Finding the biaxial strain in the (110) plane at which LaTe (rock salt) has a given in-plane stress

Find the biaxial strain in the (110) plane for which the in-plane stress of LaTe (rock salt) equals 0.69 GPa, within 0.10 GPa. The calculations use r2SCAN and run in VASP. The runs can be done at -1.5, -0.75, +0.75 and +1.5 %. No other settings are possible.

Start with -1.5 %. The calculation returns -1.37 GPa.

The value so far is too low. We know that more stretching needs more tensile stress. So the next setting is -0.75 %, on the side this points to. It gives -0.70 GPa.

Fit a straight line to the last two points. The target falls at about +0.81 %. So the next run is at +0.75 %. It gives 0.72 GPa.

The result lies within the tolerance. We are done after three runs.